Screening films with (100) faces for a chosen minimum direct gap

In this example we search 10 films with (100) faces for a minimum direct gap of 4.308 eV, allowing 0.100 eV, and we calculate the minimum direct gap of one candidate at a time with r2SCAN in the unnamed code. Before starting, we list the mean nearest-neighbour distance of each candidate, which is known from earlier calculations.

```
candidate     crystal structure                    film  mean nearest-neighbour distance (Å)
Mg2SbN3(100)             Cmc2_1                  10.3 Å                               1.9923
TiS2(100)                Pca2_1                  12.2 Å                               2.3305
ZrHfO4(100)                P2_1                  15.3 Å                               2.0520
CaCu2O3(100)               Pmmn                   4.1 Å                               1.9017
GaInSb2(100)             Pmn2_1                   4.5 Å                               2.6617
HfTiO4(100)                   –  12 Å, O at the surface                               1.8942
Cd5Se4S(100)               Imm2                   4.3 Å                               2.5345
BaZrO3(100)              I4/mcm                  11.9 Å                               2.1605
SiO2(100)                     –   8 Å, O at the surface                               1.7298
VSbO4(100)                I-4m2                   3.9 Å                               1.7941
```

Our choice is guided by earlier results for films with (100) faces, in which a larger mean nearest-neighbour distance mostly went along with a smaller minimum direct gap.

Our first choice is SiO2(100), for which we obtain 5.446 eV. As the last result is too high, we pick Mg2SbN3(100), whose mean nearest-neighbour distance of 1.9923 Å is larger, and find 1.997 eV. If we draw a straight line through the last two results, the target falls at a mean nearest-neighbour distance of roughly 1.8164 Å. The closest remaining candidate is VSbO4(100), at 1.7941 Å, which yields 2.690 eV. At this point the search can go no further. The rule we have followed, together with what the calculations have shown, puts the mean nearest-neighbour distance of the wanted crystal somewhere between 1.7298 Å and 1.7941 Å, yet none of the remaining candidates lies there. Of everything computed in the three runs, the value for SiO2(100) came closest, at 5.446 eV.